# Matching a set value of Debye temperature in a screen of crystals that contain gallium

Among 12 crystals that contain gallium, one with a Debye temperature of 317.33 K, within 20.00 K, was sought. The Debye temperature was calculated for one candidate at a time with VASP 6.6.1 at the r2SCAN level. For each candidate, the mean nearest-neighbour distance was determined in earlier calculations. These values are listed in the following table.

```
candidate            mean nearest-neighbour distance (Å)
GaIn2Sb2P (I-4m2)                                  2.632
GaAgHg2Se3S (Cm)                                   2.448
GaBiSO6 (P312)                                     1.791
MnGa2 (P4/mmm)                                     2.526
Al4GaSb2As3 (I-4m2)                                2.527
Ga4PN3 (P-43m)                                     2.036
Ga2BAsP2 (I-4m2)                                   2.228
Y2GaN3 (I4/mmm)                                    2.175
GaP (rock salt)                                    2.558
GaInN2 (Pmc2_1)                                    2.003
GaAs (NiAs type)                                   2.675
ScAlGaN3 (P3m1)                                    2.109
```

The selection is guided by earlier results for crystals that contain gallium, in which a larger mean nearest-neighbour distance mostly went with a lower Debye temperature.

The search was started with ScAlGaN3. Its Debye temperature was found to be 826.45 K.

A result above the target was obtained, so GaAs was selected, having a larger mean nearest-neighbour distance of 2.675 Å. The calculation gave 218.46 K.

A linear estimate from the last two results indicated a mean nearest-neighbour distance of about 2.583 Å. The nearest remaining candidate, GaP (2.558 Å), yielded 363.99 K.

A linear estimate from the last two results placed the target at a mean nearest-neighbour distance of about 2.596 Å. The nearest candidate left was GaIn2Sb2P (2.632 Å), which gave 251.85 K.

The search was ended without a match. From the results obtained so far and the rule by which the search was guided, the mean nearest-neighbour distance of the wanted crystal is expected to lie between 2.558 Å and 2.632 Å, but none of the untried candidates falls in that interval. The closest result was obtained for GaP, with 363.99 K.